### Screening of crystals of space group P3m1 that contain sulfur for a target value of net spin moment per atom

This search concerns 8 crystals of space group P3m1 that contain sulfur, of which one with a net spin moment per atom within 0.040 μB of 1.317 μB is to be found. Each candidate is evaluated separately in CP2K with PBE. All structures were relaxed beforehand with PBEsol, and these geometries were kept for the present calculations.

The density of states near the Fermi level of each candidate is known from earlier calculations and is listed below.

| candidate | DOS within 0.2 eV of the Fermi level (states/eV per atom) |
|---|---|
| MnCrTeS | 0.474 |
| Co2SO | 0.815 |
| Mn2PdSe2S | 0.291 |
| Mn3HgTe3S | 0.261 |
| CrCdTeS | 0.489 |
| Mn2CuSe2S | 0.372 |
| ZnCoSO | 0.310 |
| VMnCS | 0.642 |

For crystals of space group P3m1 that contain sulfur, earlier results indicate that the net spin moment per atom is mostly smaller where the density of states near the Fermi level is higher. The candidates are chosen on this basis.

The search begins with MnCrTeS, giving 0.237 μB. Being below the target, the result points to a lower density of states near the Fermi level. For Mn3HgTe3S (density of states near the Fermi level 0.261 states/eV per atom), the calculation gave 1.848 μB. A straight line through the last two results put the target at a density of states near the Fermi level of about 0.331 states/eV per atom. Of the remaining candidates, ZnCoSO came nearest (0.310 states/eV per atom) and gave 0.743 μB. Joining the last two results by a straight line, the target corresponds to a density of states near the Fermi level of approximately 0.285 states/eV per atom. The calculation for Mn2PdSe2S, the nearest remaining candidate at 0.291 states/eV per atom, gave 1.334 μB. The target of 1.317 μB is thereby met within the tolerance, and this crystal is identified as the one sought.